# Dependence of the mean nearest-neighbour distance of K2TaNbO6 (Fm-3m) on pressure

Calculations with LDA in VASP 6.6.1 locate the pressure that brings the mean nearest-neighbour distance of K2TaNbO6 (Fm-3m) to 2.1337 Å, within 0.0010 Å. The runs are restricted to 0, 2.5, 5 and 7.5 GPa.

Run one, at 0 GPa, gives 2.1426 Å. It is known that pressure usually brings the atoms closer together. As the value obtained so far is too high, 2.5 GPa is chosen next and yields 2.1342 Å. This is within the tolerance of the target, and the search ends.